## The electron affinity of films with (10-10) faces: finding a suitable crystal

Our task is to find, among 12 films with (10-10) faces, a crystal whose electron affinity equals 2.54 eV within 0.08 eV. Calculations with PBEsol in GPAW are carried out for one candidate at a time.

The band gap of each candidate is known from earlier calculations and is listed in the following table.

```
candidate,crystal structure,film,band gap (eV)
ScAl2InO6(10-10),P-3m1,8.4 Å,2.01
Ba3BrCl5(10-10),–,"14 Å, Br at the surface",4.37
AlP(10-10),wurtzite,10.0 Å,1.74
Al2S3(10-10),R-3c,3.5 Å,2.89
AlF3(10-10),R-3c,5.7 Å,6.00
GaInS3(10-10),R32,5.5 Å,1.94
Al6SeC3S2(10-10),P31m,15.5 Å,1.46
Cd3Se2S(10-10),–,"11 Å, S at the surface",1.21
CdTe(10-10),P3_121,17.0 Å,0.53
SiGe2Sn(10-10),P6_3mc,"14.3 Å, H-capped",0.29
Sc2GaInO6(10-10),P-3m1,5.8 Å,1.38
SiC(10-10),wurtzite,"16.0 Å, H-capped",2.37
```

Earlier results for films with (10-10) faces show that those with a larger band gap mostly have a smaller electron affinity. This guides the choice of the next candidate.

For Al6SeC3S2(10-10), the first candidate, the electron affinity is found to be 3.28 eV. Since the value is too high, the next candidate should have a larger band gap. We choose SiC(10-10) (2.37 eV), which gives 2.54 eV. This meets the requirement, and the search is complete after two runs.